Candidates from a set of 11 films that contain indium are calculated one at a time with SevenNet-l3i5 in SevenNet, until one shows a surface energy of 0.227 J/m² within 0.030 J/m².

The following table gives the mean nearest-neighbour distance of each candidate as obtained in earlier calculations.

```
candidate         crystal structure   film  mean nearest-neighbour distance (Å)
In5AsN4(100)                   Imm2  3.7 Å                               2.1343
GaIn4As4P(11-20)                R3m  6.3 Å                               2.5765
InP(110)                zinc blende  4.2 Å                               2.5152
GaInP2(110)                   I-42d  4.0 Å                               2.3710
Sc4InN5(010)                   Immm  6.8 Å                               2.2326
In2O3(0001)                    R-3c  9.7 Å                               2.1035
Ga3In2As5(11-20)                R3m  4.2 Å                               2.4733
Ga2In3As5(100)                 Imm2  8.4 Å                               2.5467
InAuAsCl(100)                Pmn2_1  8.1 Å                               2.5232
InSn(010)                      C2/m  9.9 Å                               3.1620
Ga4InAs5(100)                  Imm2  4.1 Å                               2.4437
```

Among films that contain indium, a larger mean nearest-neighbour distance mostly goes with a lower surface energy in earlier results. We use this trend to choose the next candidate. For Ga4InAs5(100), the first candidate, we obtain a surface energy of 0.432 J/m². The value exceeds the target, and we choose GaIn4As4P(11-20), whose mean nearest-neighbour distance is larger at 2.5765 Å. It gives 0.474 J/m². Here GaIn4As4P(11-20) breaks the expected trend, ending further from the target, and mean nearest-neighbour distance therefore cannot decide alone. The search continues. To bring the value down, we select InSn(010), whose mean nearest-neighbour distance of 3.1620 Å is larger, and obtain 0.233 J/m². This crystal therefore matches the target of 0.227 J/m², and the search stops after three runs.